The aim is to find the pressure at which the band gap of Mg2Zn3O5 (I-4m2) reaches 1.725 eV, to within 0.010 eV. This is answered with PBE calculations in VASP 6.6.1. Runs may be carried out at 0, 3, 6 and 12 GPa, and at no other settings.

At 0 GPa, the starting point, the result is 1.528 eV. Next is 6 GPa, which gives 1.634 eV. It was chosen because the first run, at an extreme of the range, gave a value below the target, so only one side of the range was left to search. A straight line through the last two runs reaches the target at about 11.2 GPa. The nearest available setting is 12 GPa, which gives 1.730 eV. The target is reached to within tolerance, and the search ends.